Which of 14 crystals that contain titanium has a bulk modulus of 152 GPa, within 6 GPa? We calculate the bulk modulus one candidate at a time with PET-MAD-S 1.6 in UPET 0.3.1. The formation energy of each candidate is known from earlier calculations and is listed in the following table.

| candidate | structure | formation energy (eV/atom) |
|---|---|---|
| TiTa3C3 | R3m | −0.795 |
| TiAl2Cu | P4/mmm | −0.364 |
| TiMo3 | P4/mmm | −0.121 |
| TiTa2MoSi8 | Pmm2 | −0.334 |
| Ti4V3MoN4 | Pmm2 | −1.176 |
| Zr2Ti2NbN5 | C2/m | −1.791 |
| TiTaVMoSi8 | Pmm2 | −0.327 |
| Ti2TaNbN4 | P2/m | −1.553 |
| ZrTi2MoC4 | P2/m | −0.773 |
| Ti4Al3 | P6/mmm | −0.387 |
| MgTi4InC2 | P-6m2 | −0.708 |
| Ti4AlSi3 | I4/mmm | −0.532 |
| TiCu4GeS6 | Cm | −0.674 |
| HfTiMo2N4 | P2/m | −1.114 |

For crystals that contain titanium, earlier results indicate that the bulk modulus is mostly lower where the formation energy is higher, and the search made use of this. For the first candidate, Zr2Ti2NbN5, the calculation gives 232 GPa. This is too high, so a crystal with a higher formation energy comes next: Ti4V3MoN4, whose formation energy is −1.176 eV/atom. It gives 199 GPa. Following a linear estimate of about −0.300 eV/atom for the formation energy, we choose TiTaVMoSi8, the closest remaining candidate at −0.327 eV/atom, and obtain 151 GPa. That places it within the tolerance, and the search concludes after three runs.